Using PBE0@PBE in GPAW 26.7.0, we search for the number of layers that gives WO2 (P6_3/mmc) a minimum direct gap of 3.12 eV, within 0.02 eV. We took the crystal structures as relaxed beforehand with rev-vdW-DF2. Calculations were possible only at 1, 2, 3 and 4 layers.

We start at 1 layer, which gives 3.31 eV. Our first run used the outermost setting there is, and the value it gave is too high. That leaves just one side to explore, so we move on to 2 layers, which yields 3.11 eV. This run, at 2 layers, gives 3.11 eV and meets the target, so we stop after two runs.